For BAs (zinc blende), the band gap should come to 1.087 eV, within 0.010 eV. Calculations with LDA in FLEUR MaX-R8.1 determine the strain along [001] under uniaxial stress needed. The geometries come from an earlier relaxation with PBEsol. Calculations are available only at the following settings: 0, +0.8, +1.6 and +2.4 %.

Starting at 0 %, the run gives 1.122 eV. Starting at an extreme setting gave a value above the target. The remaining candidates therefore all lie on one side, and +1.6 % is tried next. The result is 0.988 eV. Since the target falls between the runs at 0 % and +1.6 %, we try +0.8 %, between them, and obtain 1.054 eV. Neither 0 % nor +0.8 % gives a result within the tolerance, although the target of 1.087 eV falls between them and no setting lies in between. Of the two, +0.8 % comes closer, with 1.054 eV. A straight line through both results meets the target at roughly +0.41 %.

Each run mentioned so far appears in the table below, listed in the order of calculation.

| strain (%) | band gap (eV) |
|---|---|
| 0 | 1.122 |
| 1.6 | 0.988 |
| 0.8 | 1.054 |